The aim is to find the share of Li replaced by Na at which the volume per atom of LiCl (rock salt) reaches 16.914 Å³, to within 0.300 Å³. The volume per atom is calculated with PET-OMat-S in UPET. Calculations are available only at the following settings: 0, 25, 50, 75 and 100 %.

A first calculation at 100 % gives 23.085 Å³. With the first value too high at an end of the available range, all remaining settings lie on one side of it. Next comes 75 %, at which the result is 21.828 Å³. The last step went the right way but not far enough, so the next run is at 50 %. It gives 20.401 Å³.

Continuing in the same direction, the next run is made at 25 %, and gives 18.802 Å³. That moved towards the target without reaching it, so the search goes further, to 0 %, which gives 17.005 Å³. This is within the tolerance, and the search ends after five runs.